Problem: at which strain along [001] under uniaxial stress does the density of HfNbO4 (P-4m2) reach 8.801 g/cm³, to within 0.010 g/cm³? We answer this with PET-OMAD-S calculations in UPET. Keep in mind that calculations are available only at 0, +1.2, +2.4 and +3.6 %, so the answer has to be one of these settings.

A first run at +3.6 % gives 8.564 g/cm³.
So far the result is too low. Recall that stretching a crystal usually lowers its density. Following that, we try +1.2 % next and obtain 8.719 g/cm³.
A straight line through the last two runs reaches the target at about -0.1 %. The nearest available setting is 0 %, which gives 8.796 g/cm³.
This is within the tolerance, so the search stops here.